An ionisation energy of 3.57 eV, within 0.07 eV, is the target of this search among 9 films that contain nitrogen. For each candidate, the ionisation energy is obtained from a separate PBEsol calculation in Quantum ESPRESSO 7.5. The following table lists the mean nearest-neighbour distance of every candidate, as known from earlier calculations.

\begin{tabular}{lrrr}
\hline
candidate & crystal structure & film & mean nearest-neighbour distance (Å) \\
\hline
ScAlGaN3(010) & Imm2 & 8.7 Å & 2.0713 \\
Y2Sc3N5(010) & Immm & 4.7 Å & 2.1606 \\
Sc3Al2N5(110) & I4/mmm & 8.7 Å & 2.0682 \\
Na3PN2O6(010) & Imm2 & 15.7 Å & 1.6099 \\
Al2PN(11-20) & P3m1 & 5.2 Å & 1.9659 \\
HfNbNO3(100) & P2\_1 & 9.9 Å & 1.9790 \\
CdGeN2(11-20) & P3m1 & 8.2 Å & 1.9119 \\
Sc2AlGa3N6(10-10) & P31m & 9.9 Å & 1.9207 \\
B2PN(11-20) & R3m & 7.2 Å & 1.6300 \\
\hline
\end{tabular}

Among films that contain nitrogen, earlier results show that the ionisation energy is mostly lower where the mean nearest-neighbour distance is larger. The candidates are chosen with this in mind.

The calculation of CdGeN2(11-20) is carried out first and gives 5.05 eV.

A larger mean nearest-neighbour distance is sought in the next candidate because the last result lies above the target. This leads to Y2Sc3N5(010), with 2.1606 Å, which gives 3.11 eV.

From the last two results, a linear estimate points to a mean nearest-neighbour distance of roughly 2.1016 Å. Among those left, ScAlGaN3(010) is closest with 2.0713 Å. It returns 4.55 eV.

The search was ended at this stage. According to the guiding rule and the values computed so far, a mean nearest-neighbour distance between 2.0713 Å and 2.1606 Å would be required. None of the untried candidates has a mean nearest-neighbour distance in that range. The closest value, 3.11 eV, was obtained for Y2Sc3N5(010).